# Tuning the band gap of KNbO3 (P4mm) by varying the isotropic strain

At what isotropic strain does the band gap of KNbO3 (P4mm) reach 1.90 eV, to within 0.03 eV? We answer this with calculations using r2SCAN in the unnamed plane-wave code. The runs are restricted to -3.22, -2.81, -0.28, 0, +0.38, +1.63 and +5.01 %, and no other settings can be used.

We start at +0.38 %, which gives 1.98 eV. This lies above the target, and one point alone does not tell us which way to move. At -0.28 % we obtain 2.02 eV. A straight line through the last two runs reaches the target at about +1.70 %. The nearest available setting is +1.63 %, which gives 1.90 eV. This result is close enough to the target, so no further runs are needed.

Below is a summary of all the runs, kept in the order in which they were made.

```
strain (%)  band gap (eV)
0.38                 1.98
-0.28                2.02
1.63                 1.90
```